Finding the biaxial strain in the (110) plane that gives LiAlH4 (P-43m) a target volume per atom

Task: find the biaxial strain in the (110) plane at which the volume per atom of LiAlH4 (P-43m) reaches 11.275 Å³, within 0.020 Å³. Each run calculates the volume per atom with PBE in ABINIT 10.8.3. Calculations can be run at -0.75, 0, +0.75 and +1.5 % and at no other settings.

The search starts at 0 % with a result of 11.181 Å³. So far the value is too low. Given that stretching a crystal usually gives it more volume, +1.5 % is run next and produces 11.402 Å³. A straight line through the last two runs reaches the target at about +0.64 %. The nearest available setting, +0.75 %, gives 11.285 Å³. The tolerance is met, which completes the search after three runs.